The search is for a crystal among 16 crystals of space group Pm whose mean nearest-neighbour distance is 2.2776 Å, within 0.0200 Å. Candidates are calculated one at a time with MACE-MPA-0 in MACE. The following table gives the known mean atomic mass of every candidate.

```
candidate     mean atomic mass (u)
AlGa3As2P2                   55.99
BaZr2PbO6                    62.30
MgZn3Se4                     67.04
Ga7InAs8                     75.14
HfTiV2O8                     38.02
Ti7NiSi8                     38.65
CoPd6PtSi8                   69.83
Al4AsPN2                     30.23
AlGaIn2As3N                  70.64
La3LuO6                      68.77
Co2PdPtGe4                   88.74
Zr3Nb2Cr3N8                  45.47
TaNbO5                       50.55
YScInN3                      48.45
Zn2Al2GaInO8                 35.52
NiPt7Si5Ge3                 111.41
```

Among crystals of space group Pm, a higher mean atomic mass has mostly gone together with a larger mean nearest-neighbour distance in earlier results, and the choice of candidates follows this trend.

1. BaZr2PbO6 is taken first, with a result of 2.1924 Å.
2. The result is too low. The next candidate therefore has a higher mean atomic mass: AlGaIn2As3N, at 70.64 u, which gives 2.2700 Å.

It is thus the crystal that was looked for.